The task is to find, among 13 films with (001) faces, one with an electron affinity of 3.33 eV ± 0.10 eV. Candidates are calculated one by one with PBE0@PBE in GPAW 26.7.0. The crystal structures used here were relaxed beforehand with PBE.

For each candidate, the band gap is already known from earlier calculations. The values follow.

```
candidate     crystal structure                     film  band gap (eV)
MgF2(001)                  Pa-3                    5.0 Å           8.66
PbSe(001)             rock salt                   15.5 Å           1.76
BiS2(001)                  C2/m                   22.0 Å           2.47
HfGeO4(001)              I4_1/a                   10.6 Å           6.14
TlBr(001)             rock salt                   16.9 Å           3.96
Li2CO3(001)                C2/c                    8.7 Å           7.44
K3BrCl2(001)               Immm                   13.8 Å           6.18
CdSe2(001)                 Pa-3                   10.1 Å           2.04
PbS(001)              rock salt                    6.0 Å           2.94
NaLuO2(001)            I4_1/amd                    5.0 Å           5.09
SiO2(001)              P4_12_12                    8.8 Å           6.27
Si(001)                    Cmcm          6.4 Å, H-capped           2.02
SrS(001)                      –  12 Å, Sr at the surface           4.34
```

For films with (001) faces, earlier results link band gap and electron affinity. A larger band gap usually comes with a smaller electron affinity. The next candidate is chosen on this basis. The first candidate is SrS(001). Its electron affinity comes out at 1.32 eV. The value is too low. So the next pick is PbSe(001), whose band gap is smaller, at 1.76 eV. It gives 3.41 eV. This crystal matches the target. The search ends after two runs.